This search looks for the biaxial strain in the (0001) plane at which the minimum direct gap of AlInO3 (R3c) equals 3.692 eV, to within 0.020 eV. All runs are done with HSE06@PBE in GPAW 26.7.0. Before these calculations, the structures had been relaxed with PBE. The search is limited to the settings -2, -1, 0, +1 and +2 %, since runs are possible there and nowhere else.

At 0 %, the first value is 3.800 eV. That is too high. One run does not show which way to go, so a second run is made at +1 %. It gives 3.687 eV. That meets the target within the tolerance, so the search finishes with two runs.